Finding the strain along [100] under uniaxial stress that gives IrWO4 (I4_1md) the volume per atom we want

At what strain along [100] under uniaxial stress does the volume per atom of IrWO4 (I4_1md) reach 11.074 Å³, to within 0.010 Å³? In this example we answer that question with r2SCAN calculations in VASP 6.6.1. We are limited to a fixed set of settings here, namely -1.6, -0.8, 0, +0.8 and +1.6 %, so no other values can be chosen.

Our first calculation is at +1.6 %. The result is 11.292 Å³. So far the value is too high. Since stretching a crystal usually gives it more volume, the next setting to try is +0.8 %, which gives 11.242 Å³. A linear estimate from the last two runs points to about -1.89 %. The nearest setting we can use is -1.6 %, and it gives 11.079 Å³. The result is close enough to the target value of 11.074 Å³, so no further runs are needed.